For Na3InF6 (Fm-3m), we ask which pressure gives a minimum direct gap of 5.254 eV, with a tolerance of 0.030 eV, and answer it with PBEsol runs in FLEUR. Runs can be performed at 0, 5, 10 and 20 GPa, but not at any intermediate setting.

Starting at 0 GPa, we obtain 4.859 eV.

A value that is too low at an end setting leaves only one direction open. Moving that way, we try 5 GPa next and find 5.102 eV.

A linear estimate from the last two results points to about 8.1 GPa, so we run at 10 GPa and obtain 5.239 eV.

This matches the target of 5.254 eV within the tolerance, so the search ends.